This search looks for the pressure at which the elastic constant C33 of ZnO (wurtzite) equals 246 GPa, to within 2 GPa. All runs are done with PBEsol in Quantum ESPRESSO 7.5. The available settings are 0, 4, 8 and 12 GPa, and no others can be run.

Starting at 0 GPa, the calculation gives 216 GPa. The result of the first run, taken at an end of the available settings, is too low. This leaves the settings on one side only. With 8 GPa, the calculation gives 241 GPa.

The direction was right, but the step was too short. Going further to 12 GPa gives 252 GPa. No available setting meets the target. The neighbouring settings 8 GPa and 12 GPa give results on either side of 246 GPa, but both miss the tolerance. Closest is 8 GPa, at 241 GPa. Linear interpolation puts the target at about 9.8 GPa.

The table below lists every run described above, in the order in which it was made.

| pressure (GPa) | C33 (GPa) |
|---|---|
| 0 | 216 |
| 8 | 241 |
| 12 | 252 |